The question addressed here is at which strain along [11-20] under uniaxial stress the minimum direct gap of ScAlGa2O6 (R3) comes to 3.955 eV within 0.006 eV. Calculations with PBE in VASP provide the answer. Calculations are available only at the settings -1, -0.5, 0, +0.5 and +1 %.

The first run, at 0 %, gives 3.903 eV. This value is too low, and a single run does not show which direction to take, so a second run is made at -1 %. It gives 3.973 eV. The target falls between the values obtained at -1 % and 0 %. A run at -0.5 %, which lies between these settings, yields 3.942 eV. No available setting meets the target within the tolerance. The target of 3.955 eV lies between the results for the neighbouring settings -1 % and -0.5 %, but neither result is close enough. The nearest is -0.5 %, with 3.942 eV, and a linear interpolation between the two reaches the target at about -0.71 %.